**Finding the biaxial strain in the (001) plane that gives Ga2InAs2P (Imm2) a chosen density**

Here we search for the biaxial strain in the (001) plane that brings the density of Ga2InAs2P (Imm2) to 5.34 g/cm³, to within 0.01 g/cm³. Each trial is a calculation with PET-OMAD-S+D3(BJ) in UPET. Only -3, -2, -1 and 0 % are available as settings for the runs, and any answer must be chosen from among them.

The first run is made at 0 % and gives a value of 5.27 g/cm³. With a value that is too low, we can use what physics tells us to pick the next setting. In this case stretching a crystal usually lowers its density, which points toward -1 %, and that setting gives 5.32 g/cm³. We moved the right way, but the target has not been reached yet. The next run, further on at -3 %, gives 5.42 g/cm³. Because the target is somewhere between the values at -3 % and -1 %, the next step is -2 %, which yields 5.37 g/cm³. Since -2 % and -1 % are neighbours and the target 5.34 g/cm³ lies between their results, there is nothing left to try, and neither result is close enough. The best we can offer is -1 %, with 5.32 g/cm³. A straight line through the two results reaches the target at roughly -1.4 %.